We have 12 crystals of four elements and want the one whose effective electron mass is 0.179 mₑ, within 0.020 mₑ. Each candidate gets its own rev-vdW-DF2 calculation in VASP 6.6.1, one after another.

To start with, this is the band gap of each candidate from earlier calculations:

| candidate | structure | band gap (eV) |
|---|---|---|
| NbInPb2O6 | Pmm2 | 2.34 |
| Mg2Sc2Te2S3 | P-3m1 | 1.50 |
| Zn4SnTeSe4 | R3m | 0.50 |
| AlInTeSe | P3m1 | 0.34 |
| Ga3In3Se4S2 | Cm | 0.51 |
| GaSb3Te2S4 | Cm | 0.47 |
| Sn2SbS2I3 | Cmc2_1 | 0.67 |
| ScGeBi3Se7 | P3m1 | 0.58 |
| AlBCO | P3m1 | 1.29 |
| Ge2Bi3SbTe8 | Pm | 0.44 |
| AgBiNF | P3m1 | 1.10 |
| Ge3SnSe3S | R3m | 0.34 |

Earlier results for crystals of four elements show that a larger band gap mostly goes with a larger effective electron mass, and we use that to pick the next candidate. We start with Ga3In3Se4S2, and its effective electron mass comes out as 0.105 mₑ. The value is too low. The next choice is therefore ScGeBi3Se7, which has a larger band gap of 0.58 eV, and its result is 0.180 mₑ. This is the one we wanted, and the search ends after two runs.